I looked for a crystal among 12 crystals of space group C2/m with a maximum zone-centre phonon frequency without LO shift of 248 cm⁻¹ within 20 cm⁻¹, calculating one candidate at a time with PET-OMat-S in UPET.

The volume per atom for each candidate, from earlier calculations:

| candidate | volume per atom (Å³) |
|---|---|
| Pb7Te6Se | 34.67 |
| MnNiPd2O4 | 11.55 |
| Sc4AlInN6 | 11.30 |
| ZnGa4Ni | 17.06 |
| Zr4Fe3Mo5 | 16.72 |
| TaNbAl6 | 16.02 |
| Ta4Co7Ag | 13.29 |
| Zr2NbWC4 | 11.85 |
| Ge4Sn3S7 | 22.28 |
| Al2NiS4 | 16.75 |
| Zr2Si3Pb | 18.98 |
| CaTiMn4Si4 | 14.75 |

In earlier results for crystals of space group C2/m, the maximum zone-centre phonon frequency without LO shift was mostly lower where the volume per atom was larger. I took this as the guide for the search.

Zr2Si3Pb comes first. The calculation gives 375 cm⁻¹.

The result is above the target, so I took Ge4Sn3S7, with a larger volume per atom of 22.28 Å³. It gives 236 cm⁻¹.

This crystal is the one being sought, so the search ends after two runs.